### Which of the crystals that contain lanthanum has the wanted band gap

This search looks among 11 crystals that contain lanthanum for a band gap of 5.1 eV, within 0.2 eV, calculating one candidate at a time with HSE06 in the unnamed plane-wave code. Relaxation of the structures had been done with r2SCAN in advance.

The mean atomic mass of each candidate is already known and is listed below.

```
candidate          mean atomic mass (u)
KLaHf2O6 (Pmm2)                   63.10
LaScAl2O6 (P-3m1)                 33.38
LaVO4 (I4_1/amd)                  42.31
La4InTe3 (I4/mmm)                131.66
LaCuAuGe2 (I-4m2)                108.94
LaMg3 (Fm-3m)                     52.96
LaTiO3 (Pnma)                     46.95
La2Si2O7 (P2_1/m)                 40.54
LaLuSe3 (Pnma)                   110.16
CaLa2SiO6 (R-3)                   44.20
LaLuO3 (P-6m2)                    72.38
```

Guiding the choice here is a trend from earlier results for crystals that contain lanthanum, in which a higher mean atomic mass mostly comes with a smaller band gap. First, LaLuSe3 is calculated, giving 2.7 eV. LaLuO3 follows, as its mean atomic mass of 72.38 u is lower and the last result was too low. The result is 3.2 eV. Too low. Next comes LaTiO3, whose mean atomic mass is lower at 46.95 u, and it gives 0.0 eV. With LaTiO3, the result moved away from the target, against expectation from mean atomic mass. Other factors play a part, and the search goes on. Since the result is too low, LaScAl2O6 is chosen for its lower mean atomic mass (33.38 u). It gives 5.0 eV. This is within the tolerance of the target, so this crystal is the one sought.